Goal: find, among 10 crystals of three elements, one with a longitudinal speed of sound of 4.779 km/s (±0.100 km/s). Each candidate is calculated in turn with PET-OMat-S in UPET 0.3.1. The mean nearest-neighbour distance of every candidate is already known from previous calculations:

| candidate | structure | mean nearest-neighbour distance (Å) |
|---|---|---|
| TiCoF6 | P4/mmm | 1.8955 |
| TaGaO4 | C2/m | 1.9066 |
| MgGa2Se4 | I-42m | 2.4836 |
| Zr3TiRe8 | P3m1 | 2.7459 |
| TiTaN2 | Imm2 | 2.1917 |
| Al2CuAg | Imm2 | 2.6532 |
| Hf2GeSn | R3m | 2.7765 |
| TaNb5N6 | P-62m | 2.2170 |
| Al3As2P | Cc | 2.4193 |
| LuYZn17 | R3m | 2.6255 |

For crystals of three elements, previous calculations show mean nearest-neighbour distance and longitudinal speed of sound mostly moving in opposite directions: a larger mean nearest-neighbour distance, a lower longitudinal speed of sound. The choice follows from that. First candidate Al3As2P, result 6.298 km/s. Since the value is too high, the next candidate is Zr3TiRe8, whose mean nearest-neighbour distance is larger (2.7459 Å). Result: 4.785 km/s. That is the one, so no further candidates need to be checked.